**How a crystal with a target volume per atom is picked out from crystals that contain gallium**

Here it is shown how one of 9 crystals that contain gallium can be found with a volume per atom within 0.700 Å³ of 27.682 Å³. Each calculation is made with WC in SIESTA and covers a single candidate.

The mean atomic mass of each candidate is already known and is listed in the following table.

| candidate | structure | mean atomic mass (u) |
|---|---|---|
| Al2Ga3InAs5P | Cm | 65.29 |
| Al3GaS6 | R3 | 34.30 |
| AlGaSbAs | Pm | 73.35 |
| AlGaAg2Te4 | I-4 | 102.86 |
| Ga3Ni5 | Cmmm | 62.83 |
| ScAlGaInSe6 | R3 | 73.03 |
| GaCuO2 | R3m | 41.32 |
| GaTlTeSe | Ima2 | 120.17 |
| GaInSb2 | R3m | 107.02 |

In earlier results for crystals that contain gallium, crystals with a higher mean atomic mass mostly showed a larger volume per atom. Candidates are therefore picked with this trend in mind.

1. The calculation is first made for Ga3Ni5, giving 11.573 Å³.
2. A higher mean atomic mass should bring the value up, so GaTlTeSe is chosen, with 120.17 u. Its result is 28.039 Å³.

This result lies within the tolerance, and the search among the crystals is stopped here after two runs.